## Nb2WMo (P2/m) and biaxial strain in the (100) plane: a step-by-step search for a wanted mean nearest-neighbour distance

Here we search for the biaxial strain in the (100) plane that brings the mean nearest-neighbour distance of Nb2WMo (P2/m) to 2.665 Å, to within 0.004 Å. Each trial is a calculation with LDA in GPAW. Only -3.6, -2.4, -1.2 and 0 % are available as settings for the runs, and any answer must be chosen from among them.

The first run is made at 0 % and gives a value of 2.742 Å. With a value that is too high, we can use what physics tells us to pick the next setting. In this case stretching a crystal usually moves its atoms apart, which points toward -2.4 %, and that setting gives 2.691 Å. A straight line through the last two runs reaches the target at about -3.6 %. The nearest setting available is -3.6 %, and it gives 2.665 Å. The result lies within the tolerance, which means the search is finished. Reaching 2.665 Å took three runs.